This section records a search for the biaxial strain in the (0001) plane that brings the in-plane stress of AlGaInN3 (P3m1) to 5.69 GPa, with a tolerance of 0.60 GPa. All runs use PET-MAD-S 1.6+D3(BJ) in UPET. Calculations are available only at the following settings: -1.5, -0.75, +0.75 and +1.5 %.

Starting at −0.75 %, the result is −2.84 GPa. As the result to date is too low, and because more stretching needs more tensile stress, the search moves to +0.75 %. This gives 2.76 GPa. A linear estimate based on the last two runs gives about +1.53 %. Taking the nearest available setting, +1.5 %, the result is 5.31 GPa. As this falls within the tolerance, the search is complete.